Among 12 crystals of space group Pm, one with a band gap of 3.0 eV, within 0.1 eV, was sought. Candidates were calculated one after another with HSE06, using PySCF 2.15.1. Structural relaxation had been done beforehand with PBEsol.

The following table gives the known mean atomic mass of each candidate.

| candidate | mean atomic mass (u) |
|---|---|
| Al2GaInSbAsP2 | 62 |
| AlGaIn2As4 | 78 |
| Pb4TeSeS2 | 137 |
| AlGaIn2P4 | 56 |
| Cd4Te2SeS | 102 |
| AlGaIn2N4 | 48 |
| Zn2Pb2Te3S | 120 |
| Al2In2AsP3 | 56 |
| Cd3HgSeS3 | 89 |
| LiCuBrCl | 46 |
| Sc2ZnSnN4 | 41 |
| Al2GaInN4 | 37 |

In earlier results for crystals of space group Pm, those with a higher mean atomic mass tended to have a smaller band gap. Candidates were chosen with this in mind.

1. The calculation for Pb4TeSeS2, the starting candidate, gave 0.5 eV.
2. The result was too low, so a crystal with a lower mean atomic mass was taken next: Al2GaInN4, whose mean atomic mass is 37 u. It gave 3.1 eV.

The search ended here, since this was the crystal that had been sought.